At which strain along [010] under uniaxial stress does the volume per atom of Zr2Hf3S10 (C2/m) come to 21.76 Å³, within 0.02 Å³? Runs with PET-OMat-S+D3(BJ) in UPET were made to find out. No runs were possible between or beyond the listed settings, which were -1, 0, +1 and +2 %.

At 0 %, the first run gave 21.63 Å³. The result up to this point was too low, and stretching a crystal usually gives it more volume. The search therefore went on with +1 %, which gave 21.75 Å³. This was within the tolerance, and the search ended after two runs.